Here is how I looked for the biaxial strain in the (0001) plane that brings the volume per atom of CdZnS2 (P3m1) to 22.01 Å³, within 0.02 Å³. All runs used Stillinger-Weber in LAMMPS 22 Jul 2025. The setup allows runs at -0.5, 0, +0.5 and +1 %, but not at any other setting.

First I tried 0 % and got 22.14 Å³. With the current value too high, and given that stretching a crystal usually gives it more volume, the sensible next step was −0.5 %. It produced 22.00 Å³. Since that falls inside the tolerance, no further runs were needed. In total it took two runs.